Adjusting the share of Te replaced by Se to bring Te (Pm-3m) to a target lattice parameter a

Aim: find the share of Te replaced by Se at which Te (Pm-3m) has a lattice parameter a of 2.9399 Å (tolerance 0.0200 Å). Method: PBEsol, run in Quantum ESPRESSO 7.5. Possible settings for the runs: 0, 37.5, 62.5, 87.5 and 100 % only.

Run 1, at 0 %, gives 3.1479 Å. An end setting was used first and its value is too high. Only one side is left to search, and 62.5 % comes next, with 2.9290 Å. That meets the target of 2.9399 Å within tolerance. No further runs needed.